### Choosing the strain along [1-100] under uniaxial stress that gives B2PN (P3m1) its target volume per atom

Which strain along [1-100] under uniaxial stress gives B2PN (P3m1) a volume per atom of 8.743 Å³, within 0.006 Å³? Runs with PBEsol in Quantum ESPRESSO settle this. We may carry out runs at -1, -0.5, 0, +0.5 and +1 % and at no intermediate or additional settings.

Starting at 0 %, the calculation gives 8.691 Å³. The current result is too low. Given that stretching a crystal usually gives it more volume, +1 % is the sensible next choice, and it yields 8.754 Å³. The target lies between the results at 0 % and +1 %, so we try +0.5 %, in between. It gives 8.723 Å³. Between the neighbouring settings +0.5 % and +1 % the result passes 8.743 Å³, but neither comes within the tolerance. The best available is +1 %, giving 8.754 Å³. Drawing a straight line between the two results, the target would be reached at about +0.82 %.

The following table sets out each run in turn, in the order in which the calculations were made.

```
strain (%)  volume per atom (Å³)
0                          8.691
1                          8.754
0.5                        8.723
```